The question: at which strain along [100] under uniaxial stress does the mean nearest-neighbour distance of RbTe (Pbam) reach 3.2011 Å, within 0.0008 Å? Calculations with PBEsol in VASP answer it. Only the settings 0, +0.8, +1.6 and +2.4 % are open to us.

First run: at +0.8 %, the result is 3.1900 Å. So far the value is too low. We know that stretching a crystal usually moves its atoms apart. The search therefore moves to +1.6 %. The result is 3.1951 Å. Fitting a straight line to the last two runs gives about +2.54 %. So the next run is at +2.4 %. It gives 3.2008 Å. The result is close enough to 3.2011 Å. The search is complete after three runs.